The aim is to find the biaxial strain in the (0001) plane at which Al2AsP (R3m) has a volume per atom of 21.29 Å³, to within 0.03 Å³. Calculations were carried out with r2SCAN+D3(BJ) in GPAW. The setting may take the values -1, -0.5, 0, +0.5 and +1 % and no others.

The value obtained at -1 %, the starting point, is 21.14 Å³.

So far the value is too low. It is known that stretching a crystal usually gives it more volume. The search therefore continues with -0.5 %, and the result is 21.30 Å³.

This result is close enough to the target, within the stated tolerance, and the search ends at this point.